**GaAlN2 (P3m1): band gap as controlled by strain along [0001] under uniaxial stress**

Using TPSS in VASP 6.6.1, the strain along [0001] under uniaxial stress was adjusted from run to run to bring the band gap of GaAlN2 (P3m1) to 2.502 eV, within 0.010 eV. All structures were relaxed with PBEsol in an earlier step, and were not relaxed again for these calculations. The available settings are limited to -1, 0, +1 and +2 %.

A first calculation at 0 % returns 2.691 eV. This is too high, and a single run does not show which direction to take, so a second run is made at +1 %. It gives 2.602 eV. On a straight-line estimate the target falls at about +2.1 %, so the next run is at the nearest setting, +2 %. It gives 2.506 eV. As this is close enough to the target of 2.502 eV, no further runs were needed.